This entry seeks, among 9 films that contain nitrogen, one with a minimum direct gap of 1.532 eV, within 0.050 eV. The minimum direct gap is calculated for one candidate at a time with PBEsol in Quantum ESPRESSO.

The table lists the mean nearest-neighbour distance for each candidate, known from earlier calculations.

```
candidate        crystal structure                   film  mean nearest-neighbour distance (Å)
YScInN3(110)                  I4mm                  7.0 Å                                 2.23
CsReN2F2(001)                 C2/c                 12.2 Å                                 1.99
In4AsP2N(11-20)                R3m                  4.0 Å                                 2.34
InAlN2(110)                 P4/mmm                  6.6 Å                                 2.09
Sc4InN5(010)                  Immm                  4.5 Å                                 2.15
GaN(110)               zinc blende                 15.9 Å                                 1.92
Sr2IN(11-20)                  R-3m                  5.9 Å                                 2.67
In2PN(110)                       –  8 Å, N at the surface                                 2.25
SrSiN2(010)                 P2_1/c                 10.9 Å                                 1.91
```

For films that contain nitrogen, earlier results show that the minimum direct gap is mostly smaller where the mean nearest-neighbour distance is larger. This rule guides which candidate comes next.

The search opens with SrSiN2(010), whose minimum direct gap comes out as 2.179 eV. Too high a value calls for a larger mean nearest-neighbour distance. The candidate Sc4InN5(010), with 2.15 Å, is calculated next and gives 1.009 eV. From a linear estimate the target lies near a mean nearest-neighbour distance of 2.04 Å. Among the candidates left, InAlN2(110) at 2.09 Å is closest. It returns 1.499 eV. The search ends here, since this crystal meets the target of 1.532 eV.